Which of 8 crystals of space group P4/mmm that contain oxygen has a Debye temperature of 735.5 K, within 10.0 K? To find out, we calculate the Debye temperature for one candidate after another with PBEsol in VASP 6.6.1. Below is the mean nearest-neighbour distance of every candidate as obtained in earlier calculations.

| candidate | mean nearest-neighbour distance (Å) |
|---|---|
| SrAgO2 | 2.232 |
| Ba4ZrHf2TiO12 | 2.200 |
| SrAuO2 | 2.249 |
| SrCuO2 | 2.109 |
| K2TaSbO6 | 2.153 |
| Mg2HfTiO6 | 2.069 |
| KLaHf2O6 | 2.197 |
| LaYAl2O6 | 2.014 |

To pick candidates, we rely on what earlier results for crystals of space group P4/mmm that contain oxygen show: those with a larger mean nearest-neighbour distance mostly have a lower Debye temperature.

The first candidate is SrAuO2, and its Debye temperature comes out as 319.3 K.

Because the result is too low, we choose LaYAl2O6 next, whose mean nearest-neighbour distance of 2.014 Å is smaller. Its value is 732.0 K.

This is the crystal we were looking for, so the search ends here, after two runs.